The search covers 12 crystals of four elements for a volume per atom of 9.48 Å³ ± 0.70 Å³. Each candidate is calculated separately with SevenNet-l3i5 in SevenNet.

Mean atomic mass is already known for each candidate:

```
candidate	structure	mean atomic mass (u)
Mg2Zn2HgTe5	R3m	102
TaNbSi3C5	P3m1	42
CrCo2WO8	P2	40
Sn8Te3Se3S2	Pmm2	102
CdHg2SnS4	P4/mmm	95
TiTa2CrW2	C2/m	138
Ta2PbBi2O9	I4/mmm	81
ScAlBi2O6	P4/mmm	59
Ti2Ta5SiC6	R3m	79
RuPbSO3	Amm2	65
La6ZnSnC2	P4/mmm	104
BaCuSnS4	I4mm	64
```

Earlier results for crystals of four elements show that those with a higher mean atomic mass mostly have a larger volume per atom. This guides the choice of the next candidate.

1. The search starts with Ti2Ta5SiC6: volume per atom is 11.79 Å³.
2. To bring the value down, RuPbSO3 (mean atomic mass 65 u, so lower) is tried: 15.43 Å³.
3. For RuPbSO3, the result departs from the target despite its mean atomic mass. The search goes on. To bring the value down, CrCo2WO8 (mean atomic mass 40 u, so lower) is tried: 9.85 Å³.

The result lies within the tolerance, so the search stops at this crystal.